The question is which of 13 crystals that contain gallium has a longitudinal speed of sound of 7.75 km/s, within 0.20 km/s. We calculate the longitudinal speed of sound with PET-MAD-S 1.6 in UPET, one candidate at a time.

Earlier calculations already give the mean nearest-neighbour distance for every candidate. These values are collected here.

| candidate | mean nearest-neighbour distance (Å) |
|---|---|
| GaIn3Sb4 (Pmm2) | 2.7456 |
| AlGaPN (Pm) | 2.0400 |
| Al5GaSbAs3P2 (Cm) | 2.4321 |
| AlGa2Sb2As (Imm2) | 2.5730 |
| AlGaSbP (P3m1) | 2.4543 |
| Al2Ga2InN5 (Imm2) | 1.9475 |
| Al3Ga3AsP5 (P3m1) | 2.3771 |
| Ga3InN4 (P-43m) | 1.9850 |
| GaIn3Cd2S8 (C2) | 2.3983 |
| Ga2In2SbP3 (Fmm2) | 2.4641 |
| Ga3In2As4N (R3m) | 2.3443 |
| Ga5As4P (Imm2) | 2.4197 |
| Al2Ga3InN6 (P31m) | 1.9301 |

Among crystals that contain gallium, a larger mean nearest-neighbour distance has mostly gone together with a lower longitudinal speed of sound in earlier results. That trend helps decide which candidate to try next.

Our first calculation was for GaIn3Cd2S8. Its longitudinal speed of sound is 3.67 km/s. This falls short of the target. A candidate with a smaller mean nearest-neighbour distance is needed, and Al2Ga3InN6, with a mean nearest-neighbour distance of 1.9301 Å, gives 7.73 km/s. That matches the target of 7.75 km/s within the tolerance, and the search ends after two runs.